We look for the biaxial strain in the (001) plane at which Cu4AgPt (Pm) has a mean nearest-neighbour distance of 2.5843 Å. A deviation of up to 0.0010 Å is accepted. Each run is a MACE-MPA-0 calculation with MACE 0.3.16. Runs are only possible at -0.5, 0, +0.5 and +1 %.

We start at 0 %. The result is 2.5868 Å.

The last result is too high. The relevant physics is that stretching a crystal usually moves its atoms apart. −0.5 % lies on the side this suggests. Its result is 2.5807 Å. None of the available settings hits the target of 2.5843 Å. It sits between the results for the adjacent settings −0.5 % and 0 %. Both are outside the tolerance. Of the two, 0 % is closer, with 2.5868 Å. Linear interpolation reaches the target at about −0.20 %.